At which pressure does the density of Ti3Bi4O12 (C2/m) come to 8.0 g/cm³, within 0.1 g/cm³? This question is addressed by PBE calculations performed with VASP 6.6.1. The search is restricted to the discrete settings 0, 4, 8 and 12 GPa.

An initial run at 0 GPa yields 7.6 g/cm³.

The present value is too low. Because pressure raises the density, the appropriate next setting is 4 GPa, and this yields 8.0 g/cm³.

Agreement with 8.0 g/cm³ is thus achieved within the tolerance, concluding the search after two runs.